Using LDA in VASP, we search for the thickness of a film with (001) faces at which the density of states near the Fermi level of Zr2Au (I4/mmm) equals 1.794 states/eV per atom to within 0.040 states/eV per atom. The calculations, however, can be carried out only at 5.7, 11.4, 17.1 and 22.8 Å, so any answer has to come from among these settings.

Our first run is made at 17.1 Å and returns 1.022 states/eV per atom.

Since the result is too low and one point does not reveal the direction, we try 11.4 Å next and obtain 1.323 states/eV per atom.

We are moving in the right direction but have not gone far enough. Continuing to 5.7 Å, we obtain 1.786 states/eV per atom.

The result therefore lies close enough to the target of 1.794 states/eV per atom, and we stop after three runs.

The table below collects all of the runs just described, listed in the order in which they were carried out.

```
thickness (Å)  DOS within 0.2 eV of the Fermi level (states/eV per atom)
17.1                                                               1.022
11.4                                                               1.323
5.7                                                                1.786
```